**Targeting a prescribed density of Bi (Cmce) via the biaxial strain in the (001) plane**

For Bi (Cmce), the biaxial strain in the (001) plane required for a density of 11.24 g/cm³ within 0.02 g/cm³ is located by successive PBEsol runs in VASP 6.6.1. Calculations are available only at the following settings: -1.6, -0.8, 0, +0.8 and +1.6 %.

At −1.6 %, the initial calculation yields 11.43 g/cm³.

The result so far is too high. Given that stretching a crystal usually lowers its density, 0 % is chosen next and yields 11.25 g/cm³. With this result inside the tolerance, the search concludes after two runs.